The aim was to find which of 12 films with (11-20) faces that contain sulfur had an ionisation energy of 6.15 eV, within 0.08 eV. The ionisation energy was calculated with HSE03 in VASP, one candidate at a time. The crystal structures had been relaxed beforehand with PBE. Values of the band gap, taken from earlier calculations, were available for all candidates and are listed below.

| candidate | crystal structure | film | band gap (eV) |
|---|---|---|---|
| Pb2SeS(11-20) | R-3m | 4.3 Å | 2.1 |
| CdHgSeS(11-20) | – | 9 Å, S at the surface | 1.7 |
| CdS(11-20) | – | 8 Å, S at the surface | 2.6 |
| Cd2TeS(11-20) | – | 8 Å, Te at the surface | 2.5 |
| CdZnS2(11-20) | R3m | 8.0 Å | 2.8 |
| SnPb2TeS2(11-20) | P3m1 | 8.7 Å | 1.3 |
| SnPbSeS(11-20) | R3m | 8.5 Å | 1.4 |
| Be3Se2S(11-20) | – | 11 Å, S at the surface | 3.8 |
| Sc2CS(11-20) | P3m1 | 5.7 Å | 1.5 |
| Cd2SeS(11-20) | – | 8 Å, Se at the surface | 2.5 |
| Pb5TeS4(11-20) | R-3m | 8.6 Å | 1.7 |
| Hg2SeS(11-20) | P3m1 | 8.7 Å | 1.4 |

Among films with (11-20) faces that contain sulfur, a larger band gap had mostly gone with a higher ionisation energy in earlier results, and the candidates were chosen accordingly.

The first candidate was Pb5TeS4(11-20), with an ionisation energy of 4.98 eV.

Since the value was below the target, the search moved to a larger band gap with CdS(11-20), at 2.6 eV, which gave 6.64 eV.

A linear estimate through the last two results suggested a band gap near 2.3 eV. The nearest remaining candidate, Pb2SeS(11-20) at 2.1 eV, yielded 5.21 eV.

A result that low called for a larger band gap. The next candidate, Cd2TeS(11-20), with a band gap of 2.5 eV, gave 6.13 eV.

With this result, the crystal that had been sought was found after four runs.